## Setting the volume per atom of LiZnP (half-Heusler) by means of pressure

At which pressure does the volume per atom of LiZnP (half-Heusler) come to 14.06 Å³, within 0.09 Å³? The search answers this with PBEsol calculations in Quantum ESPRESSO. Calculations are available only at 0, 3, 6, 9 and 12 GPa.

A first calculation at 3 GPa yields 14.57 Å³.

A result that is too high calls for a change of setting. The change is chosen because pressure lowers the volume per atom. 6 GPa is taken next. It yields 14.09 Å³.

This value is close enough to the target. The search is complete.